Searching among crystals that contain titanium for a target density

Task: among 11 crystals that contain titanium, find one with a density of 4.232 g/cm³ to within 0.200 g/cm³. Candidates are calculated one after another with MACE-MPA-0 in MACE 0.3.16.

For guidance, the mean atomic mass of each candidate, already known:

| candidate | mean atomic mass (u) |
|---|---|
| Hf2TiN (Cmmm) | 104.7 |
| YTi2CoH6 (Amm2) | 25.0 |
| ScTiCu2 (P4/mmm) | 55.0 |
| Hf3TiO8 (Amm2) | 59.3 |
| ZrTiO4 (I-4m2) | 33.8 |
| Ti5Ga4 (P6_3/mcm) | 57.6 |
| Zr2TiVSi8 (P2) | 42.2 |
| LaTiRu2O6 (R3) | 48.5 |
| Ti6AlGaC2 (P4/mmm) | 40.8 |
| KHf2TiO6 (C2/m) | 54.0 |
| Sr4ZrHfTi2O12 (I4/mmm) | 45.4 |

Among crystals that contain titanium, a higher mean atomic mass mostly goes with a higher density in earlier results. We use that to guide the choice. The first run is Ti6AlGaC2, giving 4.765 g/cm³. Too high, so we chose ZrTiO4, with a lower mean atomic mass of 33.8 u. It gives 4.190 g/cm³. ZrTiO4 meets the target with 4.190 g/cm³, after two runs.